At which biaxial strain in the (0001) plane does the minimum direct gap of HfSiC2 (R3m) reach 1.33 eV, give or take 0.01 eV? Calculations with revPBE in FLEUR MaX-R8.1 can answer that. Before these calculations, the structures had been relaxed with PBE. Only 0, +0.75, +1.5 and +2.25 % are available as settings for the runs.

The first run, at 0 %, gives 1.29 eV. The opening run sat at one end of the range of settings, and its value was too low. With only one direction left to explore, we move to +1.5 %, which produces 1.36 eV. The linear estimate from the last two runs is about +0.86 %. The nearest setting to that is +0.75 %, and the run there gives 1.33 eV. This is close enough to the target of 1.33 eV, and the search stops.